## Searching crystals that contain nitrogen for a target shear modulus

We search 13 crystals that contain nitrogen for one with a shear modulus of 60 GPa within 6 GPa, calculating the shear modulus with PBEsol in the unnamed code for one candidate at a time.

We collect the formation energy of the candidates, taken from earlier calculations, in the following table.

<table>
<tr><th>candidate</th><th>formation energy (eV/atom)</th></tr>
<tr><td>TiNb2N3 (P-6m2)</td><td>−1.42</td></tr>
<tr><td>YSc2AlN4 (I4/mmm)</td><td>−1.66</td></tr>
<tr><td>ZrNbMo2N4 (P2/m)</td><td>−0.96</td></tr>
<tr><td>ZrHfTi4N6 (C2/m)</td><td>−1.88</td></tr>
<tr><td>ScHfN2 (R-3m)</td><td>−2.06</td></tr>
<tr><td>Ti3VAl2N2 (P3m1)</td><td>−1.19</td></tr>
<tr><td>Hf2AlN (R-3m)</td><td>−1.10</td></tr>
<tr><td>ScGa5N6 (R3)</td><td>−0.75</td></tr>
<tr><td>Zr2TiTaN4 (P4/mmm)</td><td>−1.68</td></tr>
<tr><td>AlGaIn4N6 (P3m1)</td><td>−0.26</td></tr>
<tr><td>TaNb3N4 (P-6m2)</td><td>−1.30</td></tr>
<tr><td>Ga3InAs2N2 (P3m1)</td><td>0.00</td></tr>
<tr><td>Zr3CN2 (P6_322)</td><td>−1.51</td></tr>
</table>

In earlier results for crystals that contain nitrogen, the shear modulus is mostly lower where the formation energy is higher. This guides which candidate we examine next. Starting with ScHfN2, we find a shear modulus of 185 GPa. Since the result is too high, the next candidate has a higher formation energy. For ZrNbMo2N4 (−0.96 eV/atom), we obtain 217 GPa. The result for ZrNbMo2N4 moves away from the target, against the rule of thumb, so formation energy alone does not determine the outcome. We continue the search. To bring the value down, we select Ga3InAs2N2, whose formation energy of 0.00 eV/atom is higher, and obtain 37 GPa. The last two results place the target at a formation energy of about −0.12 eV/atom on a straight line. Nearest among the remaining crystals is AlGaIn4N6 (−0.26 eV/atom), which gave 63 GPa. This crystal therefore matches the target of 60 GPa, and the search stops after four runs.